### Setting the in-plane stress of Co2CuGe2 (Pmma) by varying the biaxial strain in the (100) plane

For Co2CuGe2 (Pmma), the biaxial strain in the (100) plane giving an in-plane stress of 4.64 GPa (within 0.50 GPa) is determined by a series of PBE runs in the unnamed code. No settings other than -1.6, -0.8, +0.8 and +1.6 % were considered in the runs.

Starting at +0.8 %, a value of 2.44 GPa is obtained. So far the value is too low. +1.6 % is tried next, since more stretching needs more tensile stress. It gives 4.75 GPa.

This result lies within the tolerance, so no further runs are made. Interpolation between the runs places exactly 4.64 GPa at about +1.562 %.